The target is a lattice parameter a of 3.9411 Å for Fe3CoNi2 (P3m1), with a tolerance of 0.0020 Å. The setting varied is the share of Ni replaced by Pt. Each run uses PBEsol in VASP. Calculations are available only at 0, 8.33, 16.67 and 25 %.

The starting point is 16.67 %. There the value is 3.9753 Å. The target is lower than this. To learn which way to go, a second run is made at 0 %. It yields 3.9412 Å. The result matches the target of 3.9411 Å within the tolerance. No further run is needed.